## Finding the pressure that gives SnS2 (CdI2 type) its wanted band gap

At which pressure does the band gap of SnS2 (CdI2 type) reach 0.59 eV, within 0.03 eV? Calculations with LDA in SIESTA answer this. Only the settings 0, 1.5, 3, 4.5 and 6 GPa are available for a run, and the search stays within them.

The first run, at 0 GPa, gives 0.73 eV. The search starts at the end of the available range, but the value there is too high. As a result, every remaining candidate lies on one side, and 3 GPa comes next. It yields 0.46 eV. From a straight line through the last two points, the target lies at about 1.6 GPa. The nearest setting, 1.5 GPa, gives 0.57 eV. The result falls within the tolerance, which completes the search.